**Selecting a crystal by density from among crystals of three elements**

This workflow searches 11 crystals of three elements for a density of 8.13 g/cm³, accepting results within 0.40 g/cm³. Each candidate is calculated in turn with r2SCAN in the unnamed code. Each candidate's mean atomic mass has already been determined and is shown in the following table.

| candidate | mean atomic mass (u) |
|---|---|
| TiMo3N4 (P-3m1) | 48.97 |
| SiGeO4 (F-43m) | 27.45 |
| Nb2Pd3S8 (Pbam) | 58.58 |
| Ge3Se2S (Immm) | 67.98 |
| Ti3W3Sb2 (R32) | 117.33 |
| Si2GeN4 (I-42d) | 26.40 |
| ZrTa3C4 (P2_1/m) | 85.26 |
| Pt2SiGe (P4mm) | 122.72 |
| Cu2AgSb (P-6m2) | 89.18 |
| InNi6Sn (P-6m2) | 73.21 |
| K2CuCl4 (P4/mmm) | 40.51 |

The search draws on a trend seen in earlier results for crystals of three elements, where a higher mean atomic mass mostly comes with a higher density.

1. We begin with ZrTa3C4, which gives 12.28 g/cm³.
2. As the value exceeds the target, a crystal with a lower mean atomic mass is chosen next. This is TiMo3N4, at 48.97 u, and the result is 8.22 g/cm³.

With this result inside the tolerance, the crystal sought has been found.